## Screening of crystals of space group Pm-3m for a given linear thermal expansion coefficient at 300 K

Calculations with PET-OMAD-S in UPET 0.3.1 were used to find which of 11 crystals of space group Pm-3m has a linear thermal expansion coefficient at 300 K of 7 ×10⁻⁶/K, within 1 ×10⁻⁶/K. We calculated one candidate at a time.

The shear modulus of each candidate is known from earlier calculations and is listed below.

| candidate | shear modulus (GPa) |
|---|---|
| K4BrCl3 | 9.26 |
| TiNb3C4 | 151.40 |
| Sc3InO | 60.30 |
| Mg8GeSn3 | 25.09 |
| Ca3PbS4 | 34.68 |
| K8TeSe3 | 7.99 |
| Sc3InN | 80.62 |
| Ca3BiN | 51.30 |
| Zr3TaC4 | 159.40 |
| Sc3PbC | 78.74 |
| SrCa3F8 | 41.13 |

In earlier results for crystals of space group Pm-3m, crystals whose shear modulus is higher mostly have a smaller linear thermal expansion coefficient at 300 K. We rely on this trend when selecting candidates. For the first candidate, Mg8GeSn3, the linear thermal expansion coefficient at 300 K came out as 16 ×10⁻⁶/K. The last result exceeded the target. We therefore moved to a higher shear modulus and calculated Sc3InO (60.30 GPa), obtaining 11 ×10⁻⁶/K. A linear estimate based on the last two results points to a shear modulus of about 88.47 GPa. The next candidate was therefore Sc3InN, at 80.62 GPa, which gave 9 ×10⁻⁶/K. With the result above the target, we turned to TiNb3C4, whose shear modulus of 151.40 GPa is higher. It yielded 8 ×10⁻⁶/K. It is therefore the crystal that was looked for. The search required four runs.